Finding the biaxial strain in the (001) plane that gives WMoO6 (P4mm) the wanted mean nearest-neighbour distance

Here the target is a mean nearest-neighbour distance of 1.799 Å for WMoO6 (P4mm), within 0.001 Å, and the quantity we vary is the biaxial strain in the (001) plane. Calculations are done with PBEsol in VASP. Keep in mind that calculations are available only at -3, -2, -1 and 0 %, so the answer has to be one of these settings.

The calculation at 0 % comes out at 1.817 Å. So far the result is too high. Recall that stretching a crystal usually moves its atoms apart. Following that, we try −1 % next and obtain 1.807 Å. A linear estimate from the last two points puts the target near −1.8 %. We take the closest setting, −2 %, and obtain 1.798 Å. The result lies within the tolerance, and we are done.